The pressure required for a prescribed lattice parameter a in Cs2O (R-3m)

Using UPET at the PET-OMat-S level, I search for the pressure that brings the lattice parameter a of Cs2O (R-3m) to 4.11 Å, with a tolerance of 0.02 Å. The settings available to me were 0, 2, 4 and 6 GPa, and I have no results in between.

I start at 4 GPa and obtain 4.00 Å.
At this point my result was too low. It is known that pressure usually shortens the lattice parameters, so the next setting I chose was 2 GPa, and it yielded 4.10 Å.
The result agrees with 4.11 Å within the tolerance, which concluded the search. In total I made two runs.